### Crystals that contain cobalt: search by density of states near the Fermi level

This section searches 11 crystals that contain cobalt for a density of states near the Fermi level of 0.69 states/eV per atom within 0.03 states/eV per atom, calculating one candidate after another with PBE in VASP 6.6.1. Before the calculations reported here, each structure was relaxed using LDA. Values of mean atomic mass, already known for all candidates, are as follows.

```
candidate     structure  mean atomic mass (u)
AlCoW            P3_112                  89.9
CoW3              Fm-3m                 152.6
Al3Co        Cu3Au type                  35.0
MnFeCo             P3m1                  56.6
ZnCo6GeC2        P4/mmm                  51.6
La2Co3AuSi4       P-4m2                  76.4
YV2CoH6            Amm2                  25.6
CoGe               C2/m                  65.8
Al2CoRu            P2_1                  53.5
TiCoSi4            Amm2                  36.5
CoNiPt2Si2         R-3m                  94.0
```

In earlier results for crystals that contain cobalt, the density of states near the Fermi level mostly rises with the mean atomic mass: a higher mean atomic mass goes with a higher density of states near the Fermi level. The candidates are chosen accordingly. Calculation begins with Al3Co, which gives 0.36 states/eV per atom. Too low. Next: La2Co3AuSi4, with a higher mean atomic mass (76.4 u). Result: 0.65 states/eV per atom. A linear estimate gives about 82.1 u for the mean atomic mass required. Among the candidates not yet calculated, AlCoW is closest at 89.9 u. Its result is 0.70 states/eV per atom. This is the crystal sought. The search is complete after three runs.